**Searching crystals of three elements for a wanted minimum direct gap**

The goal is to find, among 10 crystals of three elements, one with a minimum direct gap of 2.8 eV to within 0.1 eV. We compute the minimum direct gap candidate by candidate, using PBEsol+D3 in SIESTA. Just so it's clear where the structures come from, they had been relaxed with PBEsol beforehand, not with the method used for these values. What we have to start with is the mean atomic mass of each one:

| candidate | structure | mean atomic mass (u) |
|---|---|---|
| Al5As4P | Cm | 46.56 |
| Zn7Se2S5 | I-4m2 | 55.42 |
| Ge5PbC6 | P3m1 | 53.53 |
| Mg3ZnS4 | R-3m | 33.32 |
| AlGaS3 | Cm | 38.58 |
| SiGeO4 | P2_1/c | 27.45 |
| AlInO3 | R3c | 37.96 |
| InAgS2 | I-42d | 71.70 |
| Sr2SnO4 | I4/mmm | 51.14 |
| GaAlAs2 | P-4m2 | 61.64 |

Earlier results for crystals of three elements show that those with a higher mean atomic mass mostly have a smaller minimum direct gap, so we use that to choose.

The search opens with Al5As4P, with a minimum direct gap of 1.9 eV. Below the target. Next is SiGeO4, whose mean atomic mass is lower at 27.45 u, giving 2.8 eV. So the search is over, since this crystal is the one being looked for.